# Searching crystals of space group Imm2 for a given band gap

Target: a band gap of 1.70 eV, within 0.10 eV. Candidates: 11 crystals of space group Imm2. Each is calculated in turn with mTASK, using VASP. Before these calculations, each structure was relaxed with r2SCAN.

For all candidates, the mean atomic mass is already available:

```
candidate  mean atomic mass (u)
In2SeS2                      75
Al2SeS2                      39
Ga2SeS2                      57
Zn3TeSeS                     72
In3Sb2P                     103
Cd3TeSeS                     96
Al3Sb2P                      59
Al5CoPd3                     57
Hg3TeSeS                    140
Ga2In3As5                    86
Ga3Sb2P                      81
```

Since earlier results for crystals of space group Imm2 mostly pair a higher mean atomic mass with a smaller band gap, the search is guided by the mean atomic mass.

First candidate: Ga2In3As5, with 0.77 eV.

The value falls short of the target, so the choice moves to a lower mean atomic mass. Al3Sb2P (59 u) gives 1.94 eV.

Linear estimate from the last two results: mean atomic mass about 65 u. The nearest remaining candidate, Zn3TeSeS at 72 u, gives 2.68 eV.

Against the rule of thumb, the result for Zn3TeSeS lies further from the target. Mean atomic mass alone does not decide the outcome, and the search goes on. Since the value is too high, the next candidate has a higher mean atomic mass: Ga3Sb2P, with 81 u. Result: 0.97 eV.

A straight line through the last two results puts the target at a mean atomic mass of about 77 u. Of those left, In2SeS2 (75 u) is nearest and gives 1.77 eV.

That is the crystal we were looking for, found after five runs.